### Locating a crystal with a given shear modulus among crystals of space group R3 that contain oxygen

For 12 crystals of space group R3 that contain oxygen, a shear modulus of 65.2 GPa is sought, within 2.0 GPa. One candidate at a time is calculated, using rigid-ion Morse in LAMMPS 22 Jul 2025.

Earlier work provides mean nearest-neighbour distance for each candidate, as listed in the following table.

| candidate | mean nearest-neighbour distance (Å) |
|---|---|
| Cr3FeO6 | 1.933 |
| TiCo2SnO6 | 1.976 |
| CaZnSn2O6 | 2.051 |
| Mg4SiGeSn2O12 | 1.919 |
| Ti2MnZnO6 | 1.936 |
| MnZnSn2O6 | 2.028 |
| Zn4SiGe3O12 | 1.864 |
| SrTiFe2O6 | 1.971 |
| Zn4SiGeSn2O12 | 1.914 |
| CrFe3O6 | 1.916 |
| Ti2AlCuO6 | 1.888 |
| Zn4Si3GeO12 | 1.808 |

For crystals of space group R3 that contain oxygen, earlier results indicate that a larger mean nearest-neighbour distance mostly goes with a lower shear modulus. The candidates are chosen with this in mind. A first calculation is made for Mg4SiGeSn2O12. It gives 99.9 GPa. The result is too high. A larger mean nearest-neighbour distance is therefore sought. MnZnSn2O6 is chosen (2.028 Å), and it gives 61.5 GPa. Too low a value is found. Next comes TiCo2SnO6, whose mean nearest-neighbour distance is smaller, at 1.976 Å. The result is 66.2 GPa. This crystal meets the requirement. The search is finished after three runs.